Which of 8 films that contain hafnium has a surface energy of 2.2 J/m², within 0.1 J/m²? We calculate the surface energy candidate by candidate with PBE in SIESTA 5.4.2.

Before the search starts, we list the mean nearest-neighbour distance of each candidate from earlier calculations.

| candidate | crystal structure | film | mean nearest-neighbour distance (Å) |
|---|---|---|---|
| HfC(10-10) | P6_3mc | 9.8 Å | 2.151 |
| HfGeO4(010) | Cmmm | 10.0 Å | 1.973 |
| Sr2ZrHfO6(001) | P2_1/c | 11.7 Å | 2.124 |
| HfO2(001) | I4_1/amd | 5.3 Å | 2.068 |
| HfCo2Si2(100) | I4/mmm | 5.5 Å | 2.339 |
| HfTiO4(100) | P-42_1m | 9.5 Å | 1.899 |
| ZrHf(10-10) | R-3m | 4.5 Å | 2.977 |
| ZrHfN2(110) | P4/mmm | 4.6 Å | 2.244 |

Earlier results for films that contain hafnium show that those with a larger mean nearest-neighbour distance mostly have a higher surface energy. This guides the choice of the next candidate.

Candidate one is Sr2ZrHfO6(001), which yields 1.3 J/m². Since the result is too low, we go to a larger mean nearest-neighbour distance: HfCo2Si2(100), at 2.339 Å, gives 2.7 J/m². The last two results define a line that meets the target at a mean nearest-neighbour distance of roughly 2.262 Å. We choose ZrHfN2(110), with 2.244 Å, and get 1.6 J/m². The search ends here without a match. The results so far and the search rule place the wanted mean nearest-neighbour distance between 2.244 Å and 2.339 Å, but none of the untried candidates falls in that range. The closest value comes from HfCo2Si2(100), at 2.7 J/m².